Which of 13 films with (11-20) faces has a maximum atomic spin moment of 3.94 μB, within 0.10 μB? To answer this, PBE calculations in SIESTA were run for one candidate at a time. The density of states near the Fermi level of each candidate was known from earlier calculations and is listed below.

```
candidate	crystal structure	film	DOS within 0.2 eV of the Fermi level (states/eV per atom)
FeCoNi(11-20)	P3m1	6.0 Å	1.0
NiPd(11-20)	R-3m	4.0 Å	1.8
CoNiPd(11-20)	P3m1	6.6 Å	1.2
CoNiCu(11-20)	P3m1	6.3 Å	1.1
FeCo(11-20)	R-3m	5.1 Å	1.2
NiCu(11-20)	R-3m	5.0 Å	1.3
CoCu(11-20)	WC type	5.0 Å	1.1
MnCu(11-20)	R-3m	7.7 Å	0.8
FeCuSe2(11-20)	P3m1	5.9 Å	0.5
NaFeO2(11-20)	R-3m	7.6 Å	0.3
TaFeN2(11-20)	P-6m2	8.8 Å	0.5
Ni2Cu5(11-20)	R-3m	3.8 Å	0.7
TiIn(11-20)	WC type	7.7 Å	1.2
```

Earlier data on films with (11-20) faces linked a higher density of states near the Fermi level with a smaller maximum atomic spin moment in most cases. This relation, limited to films with (11-20) faces, directed the search.

1. First, TaFeN2(11-20) was calculated. Its maximum atomic spin moment came out as 2.73 μB.
2. Since the value fell short of the target, NaFeO2(11-20) was chosen for its lower density of states near the Fermi level of 0.3 states/eV per atom. Its result was 3.97 μB.

This crystal met the target, so the search stopped here.